The biaxial strain in the (10-10) plane required for the in-plane stress of CdS (wurtzite) to reach 0.702 GPa, within a tolerance of 0.100 GPa, is located by a series of MACE-MPA-0 runs in MACE. The accessible settings were limited to -2, -1, +1 and +2 %, and no intermediate values were considered.

An initial run at -1 % yields -0.673 GPa. +1 % was tried next, because the value so far was too low and more stretching needs more tensile stress. It gave 0.697 GPa. The tolerance is therefore satisfied, and the search was completed after two runs.